## Search over share of Sb replaced by Bi for a given maximum zone-centre vibration frequency of Sb2Te3 (R-3m)

For Sb2Te3 (R-3m), the share of Sb replaced by Bi is sought at which the maximum zone-centre vibration frequency equals 150.87 cm⁻¹ within 1.00 cm⁻¹. The search uses rVV10 as implemented in the unnamed code. It should be borne in mind that the workflow permits runs at 0, 25, 50, 75 and 100 % alone.

Starting at 75 % yields 140.89 cm⁻¹. That is too low, but which way to go is not yet known from one run. A trial at 50 % gives 146.07 cm⁻¹. Fitting a straight line to the last two results puts the target at roughly 27 %. The closest setting that can be used is 25 %, and it gives 151.05 cm⁻¹. This falls within tolerance, so the search is complete after three runs.